The goal is a lattice parameter c of 14.754 Å, within 0.006 Å, for CaCN2 (R-3m). The setting to adjust is the pressure, and each run uses PBE in CP2K. The settings that can be run are 0, 2, 4, 6 and 8 GPa, and nothing in between.

A first calculation at 2 GPa yields 14.811 Å. So far the result is too high, and it is known that pressure usually shortens the lattice parameters. The search therefore continues with 4 GPa and obtains 14.779 Å.

The last two runs, joined by a straight line, point to about 5.6 GPa. At 6 GPa, the nearest setting available, the result is 14.754 Å. That is close enough to 14.754 Å to lie within the tolerance, so the search stops after three runs.